## Finding the strain along [001] under uniaxial stress that gives AlSb (zinc blende) the wanted Poisson's ratio

This entry tracks the search for the strain along [001] under uniaxial stress that brings the Poisson's ratio of AlSb (zinc blende) to 0.262, within 0.001, using PBEsol calculations in Quantum ESPRESSO 7.5. Runs exist for -1.5, 0, +1.5 and +3 % and for no other settings.

At 0 %, the first result is 0.270.

This is too high. A single run can't tell us which way to move, so the next run is at +3 %, giving 0.262.

It is within the tolerance, so the search is done after two runs.